Among 11 crystals of space group Pnma, we searched for one with a mean nearest-neighbour distance of 2.01 Å, within 0.05 Å, calculating the mean nearest-neighbour distance with r2SCAN in the unnamed plane-wave code for one candidate at a time.

Each candidate is listed below together with its known mean atomic mass.

```
candidate  mean atomic mass (u)
In2Se3                       93
BaCaPb4                     168
BaO2                         56
CuBiS2                       84
YTa3O9                       60
SnSO5                        33
TlAgSe                      130
LiMnAsO4                     29
TiSe                         63
TlAgS                       115
TlAgTe                      147
```

Earlier results for crystals of space group Pnma showed that those with a higher mean atomic mass mostly had a larger mean nearest-neighbour distance. This trend guided the choice of candidates.

First, 3.22 Å was obtained for BaCaPb4. The result exceeded the target, so a candidate with a lower mean atomic mass was calculated next. For TiSe, with 63 u, the result was 2.53 Å. To lower the result, we selected LiMnAsO4, whose mean atomic mass of 29 u was lower, and obtained 1.82 Å. From a straight line through the two latest results, the target was expected near a mean atomic mass of 38 u. We therefore calculated SnSO5, with 33 u, and obtained 1.59 Å. Contrary to the guiding tendency, the result for SnSO5 moved away from the target. Factors other than the mean atomic mass evidently played a role, and the search continued. Since the value fell short of the target, the next candidate was chosen with a higher mean atomic mass. The calculation for YTa3O9 (60 u) yielded 1.99 Å. The result met the target of 2.01 Å within the tolerance, and this crystal was taken as the one sought.